# The biaxial strain in the (0001) plane at which TiCoSi (P-62m) attains a chosen mean nearest-neighbour distance

The aim here is to find the biaxial strain in the (0001) plane at which TiCoSi (P-62m) has a mean nearest-neighbour distance of 2.4035 Å to within 0.0010 Å. We address this with r2SCAN in the unnamed plane-wave code. Runs are available at -0.5, 0, +0.5 and +1 % and at no other settings.

At -0.5 %, the starting point, the result is 2.3912 Å. The value so far is too low. Since stretching a crystal usually moves its atoms apart, the next run moved to +0.5 %, which gave 2.4040 Å. This is close enough to 2.4035 Å to satisfy the tolerance, and the search stops at this point. For exactly 2.4035 Å, interpolating between the runs gives a setting of about +0.461 %.